Searching crystals of space group Cm for a chosen minimum direct gap

One by one, 11 crystals of space group Cm are calculated with LDA in VASP, with the goal of finding a minimum direct gap of 1.372 eV within 0.050 eV. All calculations start from crystal structures that were first relaxed with r2SCAN+D3(BJ).

We start from the mean atomic mass of the candidates, which is known and listed here.

| candidate | mean atomic mass (u) |
|---|---|
| Bi3SbTe6 | 151.43 |
| W2Mo2Se3S5 | 79.73 |
| Ga4TeSe3 | 80.43 |
| In2SeS | 85.17 |
| In8Se5S3 | 88.10 |
| Sb4Te3Se2S | 105.98 |
| Al8Se5S3 | 44.18 |
| NbReMoS6 | 63.05 |
| Ga4In2Se3S3 | 70.14 |
| Mo4SeS7 | 57.27 |
| W2Se3S | 106.11 |

Within crystals of space group Cm, earlier results link a higher mean atomic mass to a smaller minimum direct gap in most cases, which offers a guide for the search. The search starts with Sb4Te3Se2S, whose minimum direct gap is found to be 0.186 eV. As the value is too low, the next candidate should have a lower mean atomic mass. For Al8Se5S3, with 44.18 u, the calculation gives 1.340 eV. Since this result falls within the tolerance, this is the crystal that was sought, found after two runs.